## Finding the pressure that gives H3C8NOF2 (P2_1/c) its wanted lattice parameter a

Which pressure gives H3C8NOF2 (P2_1/c) a lattice parameter a of 12.6016 Å, within 0.0080 Å, is the question here, and calculations with r2SCAN+D3(BJ) in the unnamed plane-wave code settle it. Runs are available at 0, 2, 4 and 6 GPa and at no other settings.

At 0 GPa, the first calculation yields 12.7243 Å. The value so far is too high. Since pressure usually shortens the lattice parameters, the search moves to 2 GPa, which gives 12.6555 Å.

A linear estimate places the target at about 3.6 GPa. Taking the nearest available setting, 4 GPa, we obtain 12.6017 Å. This is within the tolerance of the target value, so the search ends.